The biaxial strain in the (001) plane at which Zn3CdO4 (Pm) reaches the volume per atom I was after

For Zn3CdO4 (Pm), I searched for the biaxial strain in the (001) plane that sets its volume per atom to 13.61 Å³, within 0.04 Å³, using BLYP in the unnamed plane-wave code. The settings available to me were limited to -3, -1.5, 0, +1.5 and +3 %.

My first run, at 0 %, gives 13.82 Å³. So far the value was too high. It is well established that stretching a crystal usually gives it more volume, so the next setting to try was -3 %, and it gave 13.41 Å³.

By a straight line through the last two points, the target should lie around -1.5 %. At -1.5 %, the nearest setting, the result is 13.62 Å³. That is close enough to the target of 13.61 Å³, so the search ends after three runs.

I have gathered all of these runs in the table that follows, listed in the order I ran them.

| strain (%) | volume per atom (Å³) |
|---|---|
| 0 | 13.82 |
| -3 | 13.41 |
| -1.5 | 13.62 |